The question addressed here is at which biaxial strain in its plane the electron affinity of InI (single layer) comes to 2.611 eV, allowing a deviation of 0.009 eV. Calculations with HSEsol, run in VASP, are used to answer it. Structural relaxation was done in a separate, earlier step with PBEsol, and the values here were computed on the resulting structures. Calculations in this data set can be run only at -1.6, -0.8, 0, +0.8 and +1.6 %, and no intermediate settings are available.

The initial run is made at 0 % and gives 2.574 eV. Because the value falls short of the target and the right direction cannot be told from a single run, a second run is placed at -1.6 %, with the result 2.475 eV.

According to a linear estimate based on the last two runs, the target is reached at about +0.60 %. The nearest available setting is +0.8 %, where the result is 2.613 eV. That result lies close enough to the target of 2.611 eV, and no further runs were needed.

All of the runs discussed so far are collected in the following table, in the order in which they were made.

| strain (%) | electron affinity (eV) |
|---|---|
| 0 | 2.574 |
| -1.6 | 2.475 |
| 0.8 | 2.613 |